The task is to find, among 16 crystals of space group Fm-3m, a crystal whose density is 2.249 g/cm³, to within 0.300 g/cm³. Each candidate is calculated in turn with PBE in GPAW 26.7.0.

The table below gives the known mean atomic mass of each candidate.

\begin{tabular}{lr}
\hline
candidate & mean atomic mass (u) \\
\hline
Sr2MgWO6 & 47.94 \\
Rb2TeCl6 & 56.80 \\
CaSb2O6 & 42.18 \\
Cd2CoTeO6 & 50.73 \\
K2PtI6 & 114.96 \\
Li3Zn & 21.55 \\
Fe3W & 87.84 \\
Sr2ZrHfO6 & 54.09 \\
BaCaSn2O6 & 51.08 \\
MgIrPb2O6 & 72.69 \\
Cs2AlAgBr6 & 88.01 \\
K2NaScF6 & 26.01 \\
ZrCrF6 & 32.15 \\
Li6MnCl8 & 25.35 \\
Ba2CdOsO6 & 67.33 \\
Cu3Si & 54.68 \\
\hline
\end{tabular}

Among crystals of space group Fm-3m, earlier results show a general pattern: where the mean atomic mass is higher, the density is mostly higher as well. This helps guide the search.

1. The search starts with ZrCrF6, which gives 3.062 g/cm³.
2. This is above the target. A lower mean atomic mass should help. Li6MnCl8 has a mean atomic mass of 25.35 u, and its result is 2.275 g/cm³.

This crystal therefore meets the target, and the search stops after two runs.